**Screening crystals that contain gallium by minimum direct gap**

Here the task is to find, among 13 crystals that contain gallium, a crystal whose minimum direct gap is 3.151 eV, with a tolerance of 0.090 eV. Each candidate is calculated separately with PBEsol, running SIESTA 5.4.2. For the structures I relied on a prior relaxation with PBE, a separate method from the one behind these numbers.

I already know the mean atomic mass of all candidates. Here it is:

```
candidate          mean atomic mass (u)
YGa2N3 (Immm)                     45.06
AlGa5P6 (Cm)                      46.79
Ga2B3P2N3 (Cm)                    27.58
YAlGaN3 (Imm2)                    37.94
MgScGaO4 (R3m)                    29.00
GaBiO3 (I4/mcm)                   65.34
Ga2O3 (C2/m)                      37.49
GaAlP2 (Pmn2_1)                   39.66
LaYGa2O6 (P4/mmm)                 46.33
LiGaInCuO4 (P3m1)                 39.88
ScGa2InN4 (R3m)                   44.41
AlGaBN3 (P3m1)                    24.92
YSc2Al2GaN6 (C2)                  32.21
```

I rely on a pattern seen earlier for crystals that contain gallium: those with a higher mean atomic mass mostly show a smaller minimum direct gap. The first candidate is YGa2N3. It gives 0.719 eV. Since the value lies below the target, I choose a crystal with a lower mean atomic mass. This is AlGaBN3 (24.92 u), which gives 3.103 eV. That is within the tolerance, so this is the crystal I was looking for.